Among 13 crystals that contain gallium, one is sought whose bulk modulus equals 190.4 GPa, to within 6.0 GPa. Candidates are calculated one after another with SevenNet-l3i5, using SevenNet. The table below lists the volume per atom of every candidate, taken from earlier calculations.

```
candidate           volume per atom (Å³)
GaInBAs3 (P3m1)                   21.967
Ga2SbP (P-4m2)                    24.936
MgGa2O4 (spinel)                  10.793
Ga6PN5 (Cm)                       12.862
GaB3Sb2P2 (R3m)                   16.784
GaHgSbTe (R3m)                    33.182
Ga2CuAgTe2SeS (P1)                25.970
GaIn5As5P (Cm)                    28.102
La2AlGaO6 (R-3)                   11.644
Ga4In2As5P (Cm)                   25.091
AlGa2In2Sb5 (P1)                  32.397
Al2GaInO6 (P-3m1)                 10.570
YAlGa2N4 (P-42m)                  13.174
```

In crystals that contain gallium, a larger volume per atom has usually been associated with a lower bulk modulus. This observation, limited to crystals that contain gallium, guides the order in which candidates are examined. The first candidate is La2AlGaO6, and its bulk modulus comes out at 173.9 GPa. Because this value is below the target, the next calculation concerns Al2GaInO6, whose volume per atom is smaller, at 10.570 Å³. It returns 190.8 GPa. This crystal is therefore the one sought, and the search concludes.